Tuning of the electron affinity of Al2O3 (C2/m) by thickness of a film with (100) faces

At which thickness of a film with (100) faces does the electron affinity of Al2O3 (C2/m) come to 2.555 eV, within 0.010 eV? This is answered by LDA calculations carried out in CP2K. The settings available for runs are limited to 5.7, 11.4, 17 and 22.7 Å.

The calculation at 11.4 Å yields 2.647 eV. The value is too high. To find which way to go, a run at 5.7 Å is made, giving 2.837 eV. This moved away from the target, so the next run is made at 17 Å on the other side, yielding 2.588 eV. The direction was right, but the change was too small. At 22.7 Å, further on, 2.560 eV is obtained. With this, 2.555 eV is matched within the tolerance after four runs, and the search is closed.